# In-plane stress of MnSiN2 (Pna2_1) as a function of biaxial strain in the (010) plane

This section describes a search for the biaxial strain in the (010) plane that brings the in-plane stress of MnSiN2 (Pna2_1) to 1.841 GPa, within a tolerance of 0.300 GPa. All runs used PBEsol in VASP. Runs could be performed only at -1, -0.5, +0.5 and +1 %.

At +1 %, the first calculation yields 3.464 GPa.

At this point the value is too high. It is known that more stretching needs more tensile stress. Following this, we chose +0.5 %, which gives 1.737 GPa. This value is close enough to the target of 1.841 GPa, and no further runs are needed.